WMoN2 (P-6m2): finding the biaxial strain in the (0001) plane that gives the wanted volume per atom

This entry records a search over biaxial strain in the (0001) plane for WMoN2 (P-6m2). The target is a volume per atom of 10.172 Å³, within 0.020 Å³, and each run is a PET-OMat-S calculation in UPET. The available runs cover -1, 0, +1 and +2 % and nothing in between.

The first run, at 0 %, gives 10.282 Å³.

With the value too high, I used what is known from physics: stretching a crystal usually gives it more volume. That pointed me to -1 %, and the run gave 10.163 Å³.

That is within the tolerance, so I ended the search here after two runs.

By interpolation between runs, the value would be exactly 10.172 Å³ at about -0.92 %.